Here the question is which of 11 crystals that contain cadmium reaches a mean nearest-neighbour distance of 2.4906 Å, within 0.0200 Å. We answer it by calculating one candidate after another with PET-OMAD-S in UPET. Each candidate's mean atomic mass is known in advance, as the following table shows.

\begin{tabular}{lr}
\hline
candidate & mean atomic mass (u) \\
\hline
Cd3Pd3Bi2 (Pm) & 134.3 \\
Mg2Cd2Te3Se (Fmm2) & 91.9 \\
MgCdGe (half-Heusler) & 69.8 \\
MgCd2Hg3S6 (Cm) & 86.9 \\
Cd3HgSe4 (R3m) & 106.7 \\
Cd4TeSe3 (P3m1) & 101.8 \\
Cd6Hg2Se5S3 (R3m) & 97.9 \\
Zn3CdSeS3 (P3m1) & 60.5 \\
MgCd2S3 (P3m1) & 57.6 \\
MgZnCdO3 (P3m1) & 41.7 \\
CdCu2GeTe4 (I-42m) & 102.8 \\
\hline
\end{tabular}

Earlier results indicate that, within crystals that contain cadmium, the mean nearest-neighbour distance is mostly larger where the mean atomic mass is higher. This trend guides the selection.

1. We begin with MgZnCdO3 and obtain 1.9963 Å.
2. That is too low, so the next candidate has a higher mean atomic mass: Cd6Hg2Se5S3, at 97.9 u. It gives 2.7647 Å.
3. The last two results, joined by a straight line, reach the target at a mean atomic mass of about 77.9 u. Next comes MgCdGe, the closest left at 69.8 u, which gives 2.7634 Å.
4. To bring the result down, the next candidate is MgCd2S3, whose mean atomic mass of 57.6 u is lower. It gives 2.4828 Å.

This crystal is the one the search looks for, so the search ends.